# The mean nearest-neighbour distance of MoP (WC type) as a function of thickness of a film with (11-20) faces

At what thickness of a film with (11-20) faces is the mean nearest-neighbour distance of MoP (WC type) equal to 2.401 Å, within 0.001 Å? We settle this with PET-OMAD-S calculations in UPET 0.3.1. Keep in mind that the runs are limited to 6.4, 8, 9.6 and 11.2 Å.

At 11.2 Å, the first result is 2.409 Å. We started at the edge of the range and landed too high. From here the search can only go one way, so we try 8 Å. This gives 2.401 Å. That is within the tolerance, so the search ends here after two runs.